The goal is the pressure at which NaCoO2 (R-3m) has a lattice parameter c of 14.992 Å, to within 0.030 Å. Runs use PET-OMAD-S in UPET. Runs are only possible at the settings 0, 2.5, 5, 7.5 and 10 GPa.

The first run, at 0 GPa, gives 15.421 Å. Pressure usually shortens the lattice parameters. With the value so far too high, the search continues at 2.5 GPa, which yields 15.297 Å. The last two runs, joined by a straight line, point to about 8.6 GPa. The closest setting we can use is 7.5 GPa, giving 15.012 Å. That is close enough to the target of 14.992 Å, and no further runs are needed.